At which thickness of a hydrogen-capped film with (001) faces does the electron affinity of Ge (diamond) reach 3.62 eV, within 0.01 eV? Calculations with PBE in Quantum ESPRESSO answer this. Before these calculations, the crystal structures had been relaxed with PBEsol. Calculations are available only at the following settings: 5.7, 7.1, 8.5 and 10 Å.

We start at 8.5 Å and obtain 3.59 eV. Since the result is too low and one run cannot tell the direction, a second run follows at 10 Å. It gives 3.62 eV. The result is close enough to the target of 3.62 eV, and the search stops here.